# How the density of CaF2 (fluorite) depends on share of Ca replaced by Pb: status of the search

The question for CaF2 (fluorite) is at which share of Ca replaced by Pb its density reaches 3.2 g/cm³, within 0.2 g/cm³. I am answering it with r2SCAN calculations in the unnamed plane-wave code. For this question I am limited to the settings 0, 25, 50, 75 and 100 %, and I cannot place runs between them.

I started at 100 %, which gives 7.8 g/cm³. Since the first value, taken at one end of the available settings, was too high, the remaining candidates all lie on a single side. Next comes 50 %, and it gives 5.8 g/cm³. The result is still short of the target, so I went further, to 25 %. The result there is 4.6 g/cm³. The last step went the right way but not far enough, so I moved on to 0 %, which gives 3.2 g/cm³. With that, the target of 3.2 g/cm³ is met within the tolerance, after four runs in total.